For Si4GeC3 (Amm2), the aim is a uniaxial stress of 4.684 GPa, within 0.400 GPa, and the strain along [001] under uniaxial stress needed for it is sought through calculations with PBEsol in GPAW 26.7.0. Runs could be performed at -2, -1, +1 and +2 % and at no other settings.

At -1 %, the first run yields -1.899 GPa.

Here the value was too low, and more stretching needs more tensile stress. The next setting chosen on that basis was +2 %, giving 4.433 GPa.

Since this is within the tolerance of the target value, the search was complete after two runs.